Tuning the maximum zone-centre phonon frequency without LO shift of AlN (wurtzite) by strain along [0001] under uniaxial stress

The workflow varies the strain along [0001] under uniaxial stress for AlN (wurtzite). It stops when the calculated maximum zone-centre phonon frequency without LO shift is within 1 cm⁻¹ of 705 cm⁻¹. All runs use PBEsol in Quantum ESPRESSO 7.5. The available settings are limited to -1, 0, +1 and +2 %.

At 0 %, the first run gives 715 cm⁻¹. The target is lower than this result. A second point is needed to find the direction. At −1 %, the value is 722 cm⁻¹. A straight line through the last two runs reaches the target at about +1.4 %. The nearest available setting is +1 %. The run at +1 % gives 708 cm⁻¹. More change in the same direction is needed. The next run uses +2 %. It yields 701 cm⁻¹. No available setting meets the tolerance. The neighbouring settings +1 % and +2 % give results on either side of 705 cm⁻¹. Of the two, +1 % comes closest, with 708 cm⁻¹. Linear interpolation places the target near +1.4 %.